**ZrHfTiGeO8 (I-4): density against biaxial strain in the (001) plane**

At which biaxial strain in the (001) plane does the density of ZrHfTiGeO8 (I-4) reach 6.661 g/cm³, within 0.010 g/cm³? Calculations with PBE in VASP 6.6.1 answer this. Runs are possible only at 0, +1, +2 and +3 %.

The search begins with a run at +2 %, which gives 6.499 g/cm³. So far the result is too low. Since stretching a crystal usually lowers its density, the next run uses +1 %. The result is 6.577 g/cm³. A straight line through the two latest points suggests -0.1 %. Running at 0 %, as close as the settings allow, gives 6.656 g/cm³. This is close enough to the target of 6.661 g/cm³. The search is complete.